### Change in volume per atom across point defects in crystals that contain antimony and choice of a crystal with the wanted value

Among 9 point defects in crystals that contain antimony, one with a change in volume per atom of 3.1 % to within 0.2 % was sought. Candidates were calculated one at a time with r2SCAN in VASP. For reference, the table below lists the distance to the site's neighbours of all candidates, taken from earlier calculations.

\begin{tabular}{lrrr}
\hline
candidate & crystal structure & defect & mean distance to neighbours (Å) \\
\hline
Al2GaSb3 & P3m1 & 6.25\% Hg & 2.7789 \\
In7Sb5As2 & R3m & 14.3\% Pb & 2.8372 \\
MgSnSb2 & R3m & 25\% Cu & 2.5508 \\
Ag3Sb & Pmm2 & 8.33\% Mg & 3.0293 \\
PtSb2 & Pa-3 & 6.25\% Bi & 2.7881 \\
GaInSb2 & P3m1 & Cd-doped, cell of 36 atoms & 2.7755 \\
In4SbAs2N & Pmm2 & 12.5\% C & 2.2046 \\
MnPtSb & half-Heusler & As-doped, cell of 24 atoms & 2.6170 \\
Al5GaSbAs3P2 & Cm & 10\% Zn & 2.4963 \\
\hline
\end{tabular}

Among point defects in crystals that contain antimony, a larger distance to the site's neighbours has mostly gone with a larger change in volume per atom in earlier results, and the choice of candidates follows this trend.

First in line is In4SbAs2N with 12.5% C, yielding −3.5 %.

Since the value is below the target, the next choice is In7Sb5As2 with 14.3% Pb, whose distance to the site's neighbours is larger at 2.8372 Å. The result is 3.0 %.

Hence this crystal is the one being looked for, and no further candidates need to be examined.